Tuning the in-plane stress of TaNbCN (R3m) through the biaxial strain in the (10-10) plane

The in-plane stress of TaNbCN (R3m) should come to 5.414 GPa, within 1.000 GPa. Runs with PET-OMat-S in UPET 0.3.1 search for the biaxial strain in the (10-10) plane that gives it. Settings are limited to -2, -1, +1 and +2 %.

At +2 %, the first run gives 9.698 GPa.
More stretching needs more tensile stress. With the current value too high, the next setting is -1 %, which yields -5.263 GPa.
A straight line through the last two runs reaches the target at about +1.1 %. The nearest available setting, +1 %, gives 5.012 GPa.
This is within tolerance of the target, so the search ends.